Looking through crystals that contain oxygen for a target volume per atom

To find, among 16 crystals that contain oxygen, the one with a volume per atom of 17.1 Å³, within 0.5 Å³, I calculated the candidates one by one using r2SCAN+rVV10 in VASP 6.6.1. The mean atomic mass was known beforehand for all candidates, and I have listed it in the table below.

```
candidate,mean atomic mass (u)
VO (rock salt),33
Mg2ZnSn3O6 (Pm),47
GeO2 (Pbcn),35
SnO (P4/nmm),67
PbTeO3 (P2_1/m),77
Ba2NiMoO6 (Fm-3m),53
PbO (Pbcm),112
ZrO2 (Pnma),41
Zr2HfNbO8 (R-3m),48
SnO (wurtzite),67
La2MgBiO6 (R-3),61
BiIO (P4/nmm),117
ReWMoO9 (P3m1),51
MgGe5O6 (Pmm2),40
PdIClO8 (R3),36
HfSiGeO6 (P2),42
```

Since earlier results for crystals that contain oxygen show that a higher mean atomic mass mostly comes with a larger volume per atom, I let this guide the choice.

1. The first candidate was PdIClO8, with a volume per atom of 14.1 Å³.
2. The value fell short, so I went on to Ba2NiMoO6, whose mean atomic mass of 53 u is higher. It came out at 12.9 Å³.
3. Against expectation, the value for Ba2NiMoO6 drifted away from the target, a sign that the mean atomic mass is not all that matters. I went on searching. Since the result was below the target, I moved to PbTeO3, with a higher mean atomic mass of 77 u, and got 17.0 Å³.

This is therefore the crystal the search was meant to find, reached after three runs.